At which pressure does the density of Ni3Sn2Bi2 (Cm) come to 10.251 g/cm³? The tolerance is 0.040 g/cm³. To answer this, I ran MACE-MPA-0 calculations in MACE. Results can be computed for 0, 3, 6 and 9 GPa, but not for any other setting.

The first run, at 0 GPa, gives 9.912 g/cm³. So far the result is too low. Since pressure raises the density, the next setting should be 6 GPa. The run with 6 GPa gives 10.547 g/cm³.

A linear estimate from the last two runs puts the target near 3.2 GPa. The closest setting I can use is 3 GPa. The result there is 10.257 g/cm³. The target of 10.251 g/cm³ is met within the tolerance. The search took three runs.